## Finding the biaxial strain in the (0001) plane that gives MgGeN2 (R3m) a chosen band gap

We seek the biaxial strain in the (0001) plane at which MgGeN2 (R3m) has a band gap of 0.404 eV, to within 0.020 eV. The answer comes from PBEsol calculations run in VASP 6.6.1. No settings other than -2.4, -1.2, 0 and +2.4 % can be run.

The initial run is made at 0 % and gives 0.201 eV. This value is too low. One run does not show which way to move, so a second run is made at -1.2 %. It gives 0.312 eV.

The last two runs define a straight line that meets the target at roughly -2.2 %. The setting -2.4 % lies closest to this. It gives 0.417 eV. The target of 0.404 eV is thus met within the tolerance. The search ends after three runs.

The complete sequence of runs is given in the table that follows.

```json
[
  {"strain (%)": 0, "band gap (eV)": 0.201},
  {"strain (%)": -1.2, "band gap (eV)": 0.312},
  {"strain (%)": -2.4, "band gap (eV)": 0.417}
]
```